**Adjustment of pressure to reach a chosen lattice parameter c for WMo6C7 (P-6m2)**

This section determines the pressure at which the lattice parameter c of WMo6C7 (P-6m2) reaches 19.710 Å, within 0.004 Å. The answer is obtained from revTPSS calculations in VASP. The available runs are restricted to the settings 0, 2, 4 and 6 GPa.

A first calculation at 0 GPa gives 19.798 Å. As the current value is too high and pressure usually shortens the lattice parameters, the search moves to 4 GPa. The result there is 19.741 Å.

Drawing a straight line through the two most recent results gives about 6.2 GPa for the target. The run at 6 GPa, the nearest available setting, gives 19.713 Å. The result agrees with the target of 19.710 Å within the tolerance, so no further run is needed.